Share of Mg replaced by Cd as a means of fixing the density of MgO (rock salt)

The question is at which share of Mg replaced by Cd the density of MgO (rock salt) comes to 4.85 g/cm³ to within 0.20 g/cm³. It is answered by calculations with MACE-MPA-0 in MACE. The protocol allows calculations at 0, 25, 50, 75 and 100 % and at no intermediate or further settings.

An initial run at 50 % returns 5.84 g/cm³. This is too high. As the direction is not yet known, a second run is made at 100 %, giving 7.84 g/cm³. Drawing a straight line through the two latest results puts the target near 25 %, so the next run is at 25 %. It gives 4.72 g/cm³. With this result inside the tolerance, the search is concluded.

The table below records every run in the sequence in which it was made.

```
share replaced (%)  density (g/cm³)
50                             5.84
100                            7.84
25                             4.72
```